Selecting from crystals with the Heusler structure that contain silicon by their lattice parameters a

Among 12 crystals with the Heusler structure that contain silicon, the task is to identify a crystal whose lattice parameter a equals 6.3082 Å within 0.0300 Å. Each candidate in turn is calculated with PBE in Quantum ESPRESSO 7.5.

The known values of the mean atomic mass for the candidates are collected in the following table.

| candidate | mean atomic mass (u) |
|---|---|
| Zn2GaSi | 57 |
| FeRu2Si | 72 |
| VFe2Si | 48 |
| Zn2FeSi | 54 |
| Mn2FeSi | 48 |
| VOs2Si | 115 |
| VCo2Si | 49 |
| MnCo2Si | 50 |
| FeCo2Si | 50 |
| TaNbSi2 | 83 |
| VMn2Si | 47 |
| FeNi2Si | 50 |

For crystals with the Heusler structure that contain silicon, it is known from earlier results that the mean atomic mass and the lattice parameter a mostly rise together: those with a higher mean atomic mass tend to have a larger lattice parameter a. This served as a guide in choosing. As a starting point, VCo2Si is calculated, giving a lattice parameter a of 5.6701 Å. With the result too low, TaNbSi2 is chosen next for its higher mean atomic mass of 83 u. It gives 6.3067 Å. Since this lies within the tolerance, the crystal in question is the one sought, and the search stops after two runs.